Adjusting the pressure to set the lattice parameter b of LiMnO2 (Pmmn)

We sought the pressure at which the lattice parameter b of LiMnO2 (Pmmn) reaches 5.710 Å, within 0.004 Å, using PBE calculations in VASP 6.6.1. Runs can be carried out only at 0, 2, 4 and 6 GPa, with no intermediate settings.

Starting at 0 GPa, we obtain 5.733 Å. It is known that pressure usually shortens the lattice parameters. As the value reached so far is too high, the search moves to the side this points to, where 4 GPa gives 5.683 Å. A straight line through the last two runs reaches the target at about 1.8 GPa. The nearest available setting is 2 GPa, which gives 5.708 Å. This value is within the tolerance, so the search ends after three runs.

The following table gathers the complete set of runs from the preceding discussion, ordered as they were made.

```
pressure (GPa)  b (Å)
0               5.733
4               5.683
2               5.708
```